# Finding the number of layers that gives BAs (P3m1) the band gap we want

At which number of layers does BAs (P3m1) reach a band gap of 1.18 eV, within 0.02 eV? I worked this out with GLLB-SC calculations in GPAW. The crystal structures were relaxed with rev-vdW-DF2 before these calculations. For the setting itself, the options are limited to 1, 2, 3 and 4 layers.

First I tried 4 layers and got 1.05 eV.

After the first result came back too low at an end of the range, the search could only go one way. 2 layers was next in line and returned 1.18 eV. Since that falls inside the tolerance, no further runs were needed. In total it took two runs.